Finding a crystal with a chosen minimum direct gap among crystals of 5 elements

We have 8 crystals of 5 elements and want the one whose minimum direct gap is 6.813 eV, give or take 0.300 eV. Each candidate is calculated separately with r2SCAN+D3(BJ) in GPAW 26.7.0.

The mean nearest-neighbour distance of every candidate is available from previous calculations, listed below.

| candidate | structure | mean nearest-neighbour distance (Å) |
|---|---|---|
| Rb2SnI4BrCl | I4mm | 2.9770 |
| Al2Ga6Te3Se3S2 | Pm | 2.4558 |
| CsBe2BO3F2 | R32 | 1.6191 |
| Cs2SnI4BrCl | I4mm | 3.0074 |
| CuH4C5SN3 | P2_1 | 1.2284 |
| LiBe2BO3F2 | R32 | 1.5663 |
| RbBe2BO3F2 | R32 | 1.5990 |
| K2SnI4BrCl | I4mm | 2.9581 |

A rule of thumb from earlier work on crystals of 5 elements: where the mean nearest-neighbour distance is larger, the minimum direct gap is mostly smaller. This guides the choice here. First up is Rb2SnI4BrCl, with a minimum direct gap of 0.671 eV. That is too low, so the next candidate should have a smaller mean nearest-neighbour distance: LiBe2BO3F2, with 1.5663 Å. It gives 7.362 eV. A linear estimate from the last two results suggests a mean nearest-neighbour distance of about 1.6820 Å. Among those left, CsBe2BO3F2 is closest with 1.6191 Å. Its result is 6.882 eV. The answer is CsBe2BO3F2, with 6.882 eV, found after three runs.